## Picking one of the crystals of space group Imm2 that contain arsenic by its Young's modulus

Our task is to find a crystal. It should have a Young's modulus of 96.73 GPa, within 3.00 GPa. The candidates are 10 crystals of space group Imm2 that contain arsenic, and we calculate them one by one with PET-OMat-S in UPET 0.3.1.

For each candidate, the formation energy has been calculated before. These values are collected below.

| candidate | formation energy (eV/atom) |
|---|---|
| Al7As6P | −0.4993 |
| In3As2P | −0.2296 |
| Al5AsP3N | −0.5971 |
| Al4In4Bi4AsP3 | −0.0862 |
| Ga2SbAsP2 | −0.0853 |
| AlGa4SbAs4 | −0.3056 |
| In5AsP3N | −0.0966 |
| Al3GaSbAs3 | −0.3420 |
| Ga5AsP3N | −0.2900 |
| Al2GaAsP2 | −0.5126 |

For crystals of space group Imm2 that contain arsenic, a higher formation energy mostly goes with a lower Young's modulus. Earlier results show this. It helps us pick the next candidate.

The first candidate is Al2GaAsP2. Its Young's modulus comes out as 111.62 GPa. This result is too high. So we pick a crystal with a higher formation energy. We choose Al7As6P, whose formation energy is −0.4993 eV/atom. It gives 102.01 GPa. The target is lower than this. We move to a crystal with a higher formation energy. That is Al3GaSbAs3, at −0.3420 eV/atom. The result is 89.27 GPa. This search ends without finding the wanted crystal. The results so far narrow the formation energy down to a range. The search rule narrows it in the same way. That range runs from −0.4993 eV/atom to −0.3420 eV/atom. No untried candidate has a formation energy inside it. The closest we came was Al7As6P, at 102.01 GPa.